Films that contain oxygen: screening by ionisation energy

Calculations with r2SCAN in the unnamed code are made, one candidate after another, to find which of 9 films that contain oxygen reaches an ionisation energy of 8.1 eV within 0.1 eV. Earlier calculations provide the mean nearest-neighbour distance for every candidate. These values are given in the following table.

| candidate | crystal structure | film | mean nearest-neighbour distance (Å) |
|---|---|---|---|
| SiO2(001) | rutile | 9.4 Å | 1.71 |
| Sr2ZrTiO6(100) | I4/m | 11.2 Å | 2.05 |
| TiO2(101) | I4_1/amd | 3.5 Å | 1.83 |
| ScTaO4(100) | Cmmm | 13.3 Å | 1.92 |
| WPbO4(001) | I4_1/a | 9.0 Å | 1.91 |
| AlGaTeO6(100) | P-42_1m | 6.9 Å | 1.86 |
| TiZnO3(0001) | R-3 | 13.8 Å | 1.89 |
| Sr3SiO(001) | Pnma | 7.0 Å | 2.60 |
| LiNbO3(0001) | R-3 | 18.9 Å | 1.92 |

The choice follows a trend seen in earlier results for films that contain oxygen, in which a larger mean nearest-neighbour distance mostly goes with a lower ionisation energy.

The first candidate is Sr2ZrTiO6(100), for which the ionisation energy comes out as 6.3 eV. Since the value is too low, TiO2(101) is calculated next, its mean nearest-neighbour distance (1.83 Å) being smaller. The result is 8.2 eV. This crystal therefore meets the requirement, and the search ends.